We searched for the pressure that brings the band gap of SrAgOF (P4/nmm) to 0.405 eV within 0.008 eV, using WC in SIESTA. The possible settings are 0, 2, 4 and 8 GPa, and no others.

Starting at 0 GPa, we obtain 0.380 eV. With the first run at an extreme setting and its value too low, the search can only continue to one side. 4 GPa gives 0.454 eV. From a straight line through the last two runs, the estimate is 1.4 GPa. The run at 2 GPa, nearest to it, gives 0.420 eV. No setting meets the target. 0 GPa and 2 GPa are neighbouring settings whose results bracket 0.405 eV, but neither is within tolerance. The closest is 2 GPa, with 0.420 eV, and a straight line between the two reaches the target at about 1.3 GPa.